# Search among crystals of space group Pm-3m for a target band gap

We searched 8 crystals of space group Pm-3m for one with a band gap of 1.17 eV (within 0.20 eV). Candidates were calculated one after another with HSEsol in VASP. The structures used here had been relaxed beforehand with PBE. The mean atomic mass was already known for every candidate and is listed below.

```
candidate  mean atomic mass (u)
Fe3RhN                    56.89
Li4Br3Cl                  37.87
K4Br3Cl                   53.94
Mg3CdO4                   31.17
Cs3BrO                    98.93
ZnIr3N                   131.21
Mg3ZnO4                   25.29
Rb3BrO                    70.46
```

Earlier results had shown that, for crystals of space group Pm-3m, the mean atomic mass and band gap mostly move in opposite directions, a higher mean atomic mass going with a smaller band gap. This informed the choice.

The search began with Li4Br3Cl. Its band gap was 6.29 eV. This was too high, so a crystal with a higher mean atomic mass came next: ZnIr3N, whose mean atomic mass is 131.21 u. It gave 0.00 eV. The value was below the target. We moved to a lower mean atomic mass and took Cs3BrO (98.93 u), which gave 1.29 eV. That matched the target of 1.17 eV, and no further crystals were checked.